The question is which of 14 crystals that contain niobium has a density of states near the Fermi level of 0.507 states/eV per atom. A tolerance of 0.020 states/eV per atom is allowed. Each candidate is calculated one at a time with PBEsol in Quantum ESPRESSO.

From earlier calculations we have the following mean nearest-neighbour distances.

```
candidate	mean nearest-neighbour distance (Å)
Sr2TiNbO6 (I4/m)	2.1082
ZrNb4N5 (R-3m)	2.1959
Nb2InCoS2 (Pm)	2.3195
NbRuSi (half-Heusler)	2.5355
NbZn (P4/mmm)	2.7933
NbW2Si5Ge (I4mm)	2.6203
Nb4VN5 (P-6m2)	2.1761
HfNb2CN2 (Immm)	2.1967
KSrNbPO6 (F-43m)	1.9465
Nb2W3 (C2/m)	2.7283
Ta2Nb2WC5 (R-3m)	2.2021
Ta2NbRuN4 (Pmm2)	2.1340
NbW (Cmme)	2.7329
Ta2Nb2Mo2C3 (C2/m)	2.1361
```

The choice rests on earlier results for crystals that contain niobium. There, a larger mean nearest-neighbour distance mostly comes with a higher density of states near the Fermi level.

We start with NbW. The result is 0.622 states/eV per atom.

Too high. The next candidate needs a smaller mean nearest-neighbour distance. We take NbW2Si5Ge, at 2.6203 Å. The result is 0.214 states/eV per atom.

A linear estimate asks for a mean nearest-neighbour distance of about 2.7012 Å. Of the remaining crystals, Nb2W3 is nearest, with 2.7283 Å. This gives 0.494 states/eV per atom.

This crystal is the one we were looking for. The search ends.